**Search over biaxial strain in the (10-10) plane for the band gap of TeO3 (R-3c)**

Target: band gap of 2.920 eV for TeO3 (R-3c), within 0.020 eV. Setting to vary: biaxial strain in the (10-10) plane. Calculations with HSE03 in the unnamed code. Relaxation was done separately, with r2SCAN. We can compute at -1.6, -0.8, 0, +0.8 and +1.6 % and at no other settings.

At 0 % the value is 2.695 eV.
Under the target. A second setting is needed, +1.6 %. Result is 2.435 eV.
A line through the last two points hits the target near -1.38 %. Closest option is -1.6 %. Got 2.920 eV.
That is within the tolerance. We stop here.

The runs above, listed in order:

```
strain (%),band gap (eV)
0,2.695
1.6,2.435
-1.6,2.920
```